## Finding the pressure at which ZrHf (WC type) reaches a target lattice parameter c

Question: at which pressure does the lattice parameter c of ZrHf (WC type) reach 4.9978 Å, within 0.0040 Å? Calculations with PBEsol in Quantum ESPRESSO 7.5 answer it. Runs are possible only at 0, 1.5, 3, 4.5 and 6 GPa.

We start at 0 GPa and get 5.0688 Å.

With the value too high, the search turns to 3 GPa, because pressure usually shortens the lattice parameters. The run gives 5.0314 Å.

A straight line through the last two runs reaches the target near 5.7 GPa. The nearest available setting is 6 GPa, which gives 4.9975 Å.

The value falls within the tolerance. No further run is needed.